Goal: find the biaxial strain in the (100) plane at which Ga3InP4 (Cm) has a band gap of 1.551 eV, within 0.040 eV. We use HSE06@PBE calculations in GPAW. Before these calculations, all structures had been relaxed with PBEsol. Values are available at 0, +1.2, +2.4 and +3.6 %. Other settings have no entries.

The search begins at 0 %, with a result of 2.018 eV. The first run used a setting at one end of the range. Its result was too high. Only settings on one side are left. The next run uses +1.2 % and gives 1.839 eV. A linear estimate places the target at about +3.1 %. So the next run is at +3.6 %, which gives 1.312 eV. Drawing a straight line through the last two results puts the target near +2.5 %. The closest setting we can use is +2.4 %. The result is 1.568 eV. The result is within the tolerance, so no further run is needed.